Searching films with (010) faces that contain chlorine for a wanted ionisation energy

Which of 11 films with (010) faces that contain chlorine has an ionisation energy of 6.29 eV, within 0.10 eV? To find out, we calculate the ionisation energy with PBEsol in VASP 6.6.1, one candidate at a time.

Earlier calculations already give the band gap of each candidate, as listed in the following table.

| candidate | crystal structure | film | band gap (eV) |
|---|---|---|---|
| Li4BrCl3(010) | C2/m | 3.6 Å | 5.00 |
| Na3Ag2Cl5(010) | Immm | 5.5 Å | 2.26 |
| BaCl2(010) | Pnma | 9.3 Å | 5.05 |
| PbCl2(010) | Pnma | 6.7 Å | 2.70 |
| SrCl2(010) | Pnnm | 6.6 Å | 5.15 |
| BaPCl(010) | Cc | 4.7 Å | 1.16 |
| ZnCl2(010) | Pna2_1 | 15.6 Å | 3.54 |
| Sr2CN2Cl2(010) | C2/m | 6.3 Å | 3.11 |
| K4NaCl5(010) | Immm | 9.2 Å | 4.94 |
| In4N3Cl3(010) | Cm | 7.6 Å | 0.24 |
| K2SeCl2O5(010) | – | 11 Å, Se at the surface | 2.32 |

Earlier results for films with (010) faces that contain chlorine show that those with a larger band gap mostly have a higher ionisation energy. We used this to guide our choice of candidates.

1. We start with SrCl2(010). Its ionisation energy is 7.54 eV.
2. That lies above the target, so we move to Sr2CN2Cl2(010), which has a smaller band gap of 3.11 eV. The calculation gives 4.66 eV.
3. Since we are below the target, we look for a larger band gap. For Li4BrCl3(010) it is 5.00 eV, and the result is 6.83 eV.
4. From a linear estimate based on the last two results, a band gap of about 4.53 eV should reach the target. The best match left is K4NaCl5(010), at 4.94 eV, which gives 6.25 eV.

This crystal is therefore the one we set out to find, with 6.29 eV as the target, and no further candidates needed checking.